Among 11 crystals of space group Pnnm, a crystal is sought whose density equals 4.942 g/cm³ to within 0.400 g/cm³. Candidates are calculated one after the other with HSE06 in the unnamed code.

For all candidates, the mean atomic mass is available beforehand. The values are as follows.

| candidate | mean atomic mass (u) |
|---|---|
| Mo2C | 67.97 |
| Hf2CN | 95.75 |
| PtSn2 | 144.17 |
| PtSi2 | 83.75 |
| Pt2B | 133.66 |
| InSe | 96.90 |
| Ta2C | 124.64 |
| InS | 73.44 |
| Co2C | 43.29 |
| Zr2CN | 52.12 |
| Ti2CN | 30.44 |

In earlier results for crystals of space group Pnnm, the mean atomic mass and the density mostly rise together: a higher mean atomic mass goes with a higher density. This is used to select candidates.

The first candidate is InSe, whose density comes out as 5.716 g/cm³.

With the value too high, Hf2CN is chosen next for its lower mean atomic mass of 95.75 u. Its result is 13.173 g/cm³.

The result for Hf2CN moved away from the target, contrary to the rule of thumb, so the mean atomic mass is evidently not the only factor. The search continues. Since the value is too high, a candidate with a lower mean atomic mass follows, namely Ti2CN with 30.44 u. The calculation gives 5.216 g/cm³.

This crystal is therefore the one sought, and the search ends.